Target density of SrTiO3 (cubic perovskite) and the corresponding strain along [110] under uniaxial stress

This memo sets out a search for the strain along [110] under uniaxial stress giving SrTiO3 (cubic perovskite) a density of 5.13 g/cm³ within 0.01 g/cm³, using PBEsol calculations in VASP 6.6.1. Only the settings -2.4, -1.2, 0, +1.2 and +2.4 % are available for calculation.

The initial run was made at −1.2 % and gave 5.18 g/cm³.

It is known that stretching a crystal usually lowers its density. As the present value is too high, the next run uses 0 %, which returns 5.15 g/cm³.

A straight line through the last two runs suggests +0.8 %. The nearest setting that can be used is +1.2 %, giving 5.12 g/cm³.

That lies within tolerance, and no further runs are needed.